Finding the biaxial strain in the (001) plane that gives Ni3PtSiGe3 (Pm) a chosen mean nearest-neighbour distance

At what biaxial strain in the (001) plane does the mean nearest-neighbour distance of Ni3PtSiGe3 (Pm) reach 2.3347 Å, within 0.0010 Å? We answer this with calculations using PBEsol in VASP. Only the following settings are available for runs: -3.6, -2.4, -1.2 and 0 %.

A first calculation at 0 % yields 2.3465 Å. The value so far is too high. Since stretching a crystal usually moves its atoms apart, the next setting should be -1.2 %. The run at -1.2 % gives 2.3404 Å. The linear estimate from the last two runs is about -2.3 %. The nearest setting we can use is -2.4 %, and it yields 2.3346 Å. We have reached the target of 2.3347 Å within the tolerance, which ends the search.